Finding the biaxial strain in the (10-10) plane at which CaCdF4 (R-3m) has a given minimum direct gap

We want the minimum direct gap of CaCdF4 (R-3m) to be 4.49 eV, within 0.01 eV. The question is which biaxial strain in the (10-10) plane gives this. Calculations with PBE in FLEUR answer it. The runs can be done at 0, +0.75, +1.5 and +2.25 %. No other settings are possible.

Start with 0 %. The calculation returns 4.60 eV. The first run used a setting at one end of the range, and its value is too high. Only settings on one side remain. The next run uses +0.75 %. It gives 4.54 eV. Draw a straight line through the last two results. It meets the target near +1.38 %. We run at +1.5 %, the closest setting. The result is 4.49 eV. This meets the target of 4.49 eV within the tolerance. The search took three runs.